We want the lattice parameter a of TiOF2 (P4/mmm) at 3.8058 Å, within 0.0030 Å. Calculations with LDA in ABINIT tell us which pressure achieves this. We treat the settings as a discrete list: 0, 1.5, 3, 4.5 and 6 GPa. A run at any value outside this list is not possible.

The first run, at 0 GPa, gives 3.8481 Å. The last value is too high, and pressure usually shortens the lattice parameters. So we step to 1.5 GPa, where the calculation returns 3.8334 Å. We fit a straight line to the last two runs and read off about 4.3 GPa. The run at 4.5 GPa, nearest to that, gives 3.8062 Å. With this value inside the tolerance, the search is complete after three runs.

We now collect the runs above in one table, keeping the order in which they ran.

```
pressure (GPa)   a (Å)
0               3.8481
1.5             3.8334
4.5             3.8062
```